The aim here is to find the biaxial strain in the (0001) plane at which the volume per atom of BN (P-6m2) comes to 9.032 Å³, within 0.040 Å³. Each step is an r2SCAN+rVV10 calculation run in VASP. Calculations are available only at 0, +1.5, +3 and +4.5 %, so the answer has to be one of these settings.

The first run, at 0 %, gives 8.742 Å³.
With the value too low, the relevant fact is that stretching a crystal usually gives it more volume. Accordingly the next run uses +1.5 %, giving 9.015 Å³.
This is within the tolerance, so the search ends here.